Which of 10 crystals of four elements has a density of 5.93 g/cm³, within 0.10 g/cm³? To answer this, we calculate the density of one candidate after another with SevenNet-l3i5 in SevenNet. Each candidate's mean atomic mass is known already, and the table below lists it.

| candidate | structure | mean atomic mass (u) |
|---|---|---|
| Sr6GeSnO2 | Pmma | 74.91 |
| CoIrSi2Ge2 | R-3m | 75.43 |
| ZrHf2SnO8 | Cm | 57.91 |
| GaInCu2O5 | P6_3/mmc | 43.51 |
| Si5SnPbC5 | Pm | 43.87 |
| Ba2LaNbO6 | P4/mmm | 60.25 |
| Rb3KNi2O4 | Amm2 | 47.69 |
| Zn6WTeN8 | Pm | 50.99 |
| BaHf2PbO6 | P4/mmm | 79.75 |
| Ba2SrHf3O9 | P4/mmm | 69.45 |

Among crystals of four elements, a higher mean atomic mass has mostly gone together with a higher density in earlier results. We use this tendency to choose among the candidates.

We begin with Rb3KNi2O4, for which the calculation gives 3.46 g/cm³. Too low a value calls for a higher mean atomic mass. The next candidate is Ba2SrHf3O9, at 69.45 u, and it yields 7.88 g/cm³. Assuming a straight-line relation between the last two results, we arrive at a mean atomic mass of about 59.85 u. Taking Ba2LaNbO6, at 60.25 u the nearest remaining, we find 5.88 g/cm³. With 5.88 g/cm³, Ba2LaNbO6 meets the target of 5.93 g/cm³. The search required three runs.